**Target ionisation energy for LiGaS2 (P3m1) and the thickness of a film with (11-20) faces that gets there**

Runs with PBEsol in Quantum ESPRESSO are used to pin down the thickness of a film with (11-20) faces at which the ionisation energy of LiGaS2 (P3m1) equals 6.559 eV, to within 0.040 eV. Worth bearing in mind that runs are limited to 3.8, 7.6, 11.4 and 15.2 Å.

Starting at 11.4 Å, the result is 5.867 eV.

Too low so far. A second run at 15.2 Å is needed to see which way to move. Result: 5.782 eV.

That step made things worse, and the next run goes the other way, to 7.6 Å. Result: 6.063 eV.

The value moved towards the target without reaching it, so we go further, to 3.8 Å, and get 6.568 eV.

Inside the tolerance, so no further runs are needed. Four runs in all.